Among 13 crystals that contain carbon, we look for one with a volume per atom of 28.342 Å³, within 0.500 Å³. The volume per atom is calculated for one candidate at a time with GFN1-xTB in tblite 0.8.0. Each candidate comes with a known mean atomic mass, as listed here.

```
candidate	structure	mean atomic mass (u)
Ti2CN	C2/m	30
GeC	zinc blende	42
Si4Ge3C	Pm	43
LiCdC12	P6/mmm	19
Si8GeSn2C	Cm	46
Ge3C	P-4m2	57
Si6Ge2SnC5	R3m	35
SiGe8SnC2	Cm	63
Si4PbC5	P3m1	38
Ti3MoC4	I4/mmm	36
Sn7C	P-43m	105
NbSi5Ge3C3	P3m1	41
Si2GeC	P-4m2	35
```

Earlier results for crystals that contain carbon show that those with a higher mean atomic mass mostly have a larger volume per atom as well. This trend guides the choice among the candidates.

For Si2GeC, tried first, the volume per atom is 16.307 Å³. Since the value falls short, the search moves to SiGe8SnC2, whose mean atomic mass of 63 u is higher. It gives 20.150 Å³. To bring the value up toward the target, we take Sn7C, with a higher mean atomic mass of 105 u. Its result is 28.069 Å³. This result is within the tolerance, and so this crystal is the answer to the search.